# A crystal with a wanted longitudinal speed of sound among crystals of two elements

Among 12 crystals of two elements, we search for one with a longitudinal speed of sound of 5.2 km/s within 0.1 km/s, calculating each candidate separately with r2SCAN in VASP. From earlier calculations we already have the mean nearest-neighbour distance for every candidate:

| candidate | structure | mean nearest-neighbour distance (Å) |
|---|---|---|
| SrPb2 | CdI2 type | 3.19 |
| WO3 | P4/nmm | 1.83 |
| AgCl | rock salt | 2.77 |
| PaN | rock salt | 2.47 |
| CaGe2 | P6_3mc | 2.69 |
| CdO | zinc blende | 2.21 |
| Al2Cu | I4/mmm | 2.61 |
| SiSn | zinc blende | 2.60 |
| Cu3Pd | Cu3Au type | 2.60 |
| PdTe | zinc blende | 2.60 |
| GeS2 | I-42d | 2.23 |
| SiC | rock salt | 2.02 |

Here we rely on earlier results for crystals of two elements, in which a larger mean nearest-neighbour distance mostly goes together with a lower longitudinal speed of sound. The first candidate is SrPb2, whose longitudinal speed of sound comes out as 2.6 km/s. As the value falls short of the target, the next candidate should have a smaller mean nearest-neighbour distance. This is AgCl, at 2.77 Å, which gives 3.3 km/s. Too low, then. Next is PaN, whose mean nearest-neighbour distance of 2.47 Å is smaller, and it yields 5.2 km/s. With this crystal the search ends after three runs.